A crystal with an electron affinity of 1.5 eV, to within 0.1 eV, is to be found among 8 films that contain carbon. Each candidate is calculated in turn with PBE in GPAW with local orbitals.

The band gap of each candidate, known from earlier calculations, is listed in the following table.

| candidate | crystal structure | film | band gap (eV) |
|---|---|---|---|
| CaPbB4C4(100) | I422 | 10.8 Å | 0.59 |
| Si2GeC(11-20) | R3m | 3.6 Å | 0.86 |
| Si3Ge2SnC2(11-20) | P3m1 | 3.6 Å | 0.73 |
| TaSiC2(11-20) | R3m | 6.4 Å | 0.17 |
| SiGe2Sn3C6(010) | Cm | 15.3 Å | 0.41 |
| SiC(110) | zinc blende | 7.8 Å, H-capped | 2.12 |
| NaLiC2(100) | Imm2 | 6.1 Å | 3.48 |
| SnC(110) | zinc blende | 3.6 Å, H-capped | 3.13 |

The choice was guided by earlier results for films that contain carbon, in which the electron affinity is mostly smaller where the band gap is larger.

SiGe2Sn3C6(010) is calculated first. An electron affinity of 4.4 eV is obtained.

A crystal with a larger band gap is required, as the last value is too high. NaLiC2(100), whose band gap is 3.48 eV, yields 1.5 eV.

The target 1.5 eV is thereby met, so this crystal was taken as the one looked for.